Finding the strain along [010] under uniaxial stress that gives TaNb2V3N6 (Pm) a chosen volume per atom

For TaNb2V3N6 (Pm), the strain along [010] under uniaxial stress is sought at which the volume per atom comes to 9.414 Å³ (within 0.008 Å³). The runs use PBEsol in VASP. Runs are possible only at the following settings: -3, -2, -1 and 0 %.

A first run at -1 % yields 9.530 Å³.

-3 % is chosen next, because the value is too high and stretching a crystal usually gives it more volume. It gives 9.416 Å³. This matches the target of 9.414 Å³ within the tolerance, so the search ends after two runs.